The question is which of 13 crystals of space group Imm2 has a longitudinal speed of sound of 5.112 km/s, within 0.100 km/s. To answer it, the longitudinal speed of sound is calculated with PET-MAD-S 1.6 in UPET, one candidate after the other.

For each candidate, the volume per atom is already available from earlier calculations.

| candidate | volume per atom (Å³) |
|---|---|
| TaNb5P6 | 15.9 |
| Al2CuAg | 15.0 |
| TiNb2CN2 | 10.6 |
| ZrHfNbN3 | 11.6 |
| Mg3CdHgSe5 | 27.5 |
| Si3GeSn2 | 25.2 |
| Ga5Sb3P2 | 25.1 |
| In3AsP2 | 26.6 |
| Ge2SnC3 | 13.2 |
| Ga2BP3 | 17.0 |
| CaSi6N8 | 11.7 |
| Si4GePb | 23.7 |
| AlWMo2 | 15.5 |

Within crystals of space group Imm2, those with a larger volume per atom have mostly shown a lower longitudinal speed of sound in earlier results, and this guides the search.

1. First in line is ZrHfNbN3, with a calculated value of 6.118 km/s.
2. This is too high, so a crystal with a larger volume per atom is tried next: AlWMo2, whose volume per atom is 15.5 Å³. It gives 5.666 km/s.
3. To bring the value down, the search moves to a larger volume per atom. With 17.0 Å³, Ga2BP3 is chosen, and it gives 7.020 km/s.
4. Against expectation, Ga2BP3 gives a value further from the target, so the volume per atom is only part of the picture. The search continues. To bring the value down, the search moves to a larger volume per atom. With 25.1 Å³, Ga5Sb3P2 is chosen, and it gives 4.572 km/s.
5. Next comes Si4GePb, whose volume per atom of 23.7 Å³ is closest to the linear estimate of 23.3 Å³. Its result is 5.142 km/s.

That matches the target of 5.112 km/s, so this is the crystal that was sought.